### Tuning the median optical transition energy of CdGeP2 (I-42d) by varying the biaxial strain in the (110) plane

The question is at which biaxial strain in the (110) plane the median optical transition energy of CdGeP2 (I-42d) reaches 4.739 eV, within 0.009 eV. I answered it with HSE06 calculations in VASP. Only 0, +0.8, +1.6 and +2.4 % are available as settings for the runs.

The first run is at 0 % and gives 4.858 eV. The opening run was at the limit of the settings and gave too high a value. All other settings are therefore on the same side, and +1.6 % came next. It returned 4.740 eV. That is within the tolerance, so the search stops here.